The question is which pressure gives BaSi (Cmcm) a lattice parameter a of 5.0564 Å, with a tolerance of 0.0030 Å. r2SCAN calculations in GPAW 26.7.0 settle it. The available settings are 0, 0.5, 1 and 1.5 GPa. No other setting can be run.

Starting at 0 GPa, the result is 5.0739 Å. It is known that pressure usually shortens the lattice parameters. Because the current value is too high, the next run used 1 GPa and obtained 5.0364 Å.

Drawing a straight line through the last two results puts the target near 0.47 GPa. The run at 0.5 GPa, the nearest setting, gives 5.0556 Å. Since the result is within the tolerance, the search ends.